This section determines the biaxial strain in the (0001) plane for which MgCO3 (R-3c) has a density of 2.914 g/cm³, with a tolerance of 0.005 g/cm³. The calculations were done with SIESTA at the optB88-vdW level. Runs are limited to 0, +1, +2 and +3 %.

The search starts at 0 %, with a result of 2.947 g/cm³.

Stretching a crystal usually lowers its density, and the value so far is too high. The next run accordingly uses +2 % and yields 2.877 g/cm³.

The linear estimate is +0.9 %. The next run is therefore at +1 %, and it gives 2.913 g/cm³.

This is within the tolerance, and the search ends.

The table below gives the complete sequence of runs.

| strain (%) | density (g/cm³) |
|---|---|
| 0 | 2.947 |
| 2 | 2.877 |
| 1 | 2.913 |